The question here: at what pressure does the lattice parameter c of NaBiS2 (R-3m) reach 19.98 Å, within 0.06 Å? We answer it with PBEsol calculations in the unnamed plane-wave code. Only the settings 0, 1.5, 3 and 4.5 GPa can actually be computed here.

Our first calculation is at 0 GPa, and it gives 20.17 Å. We are too high at the moment. Recall that pressure usually shortens the lattice parameters. Following that, we try 1.5 GPa next, which gives 19.85 Å. There is no setting that meets the target. It lies between the results for 0 GPa and 1.5 GPa, and neither is close enough. We keep 1.5 GPa as the closest, with 19.85 Å, and note that a linear interpolation gives about 0.9 GPa for 19.98 Å.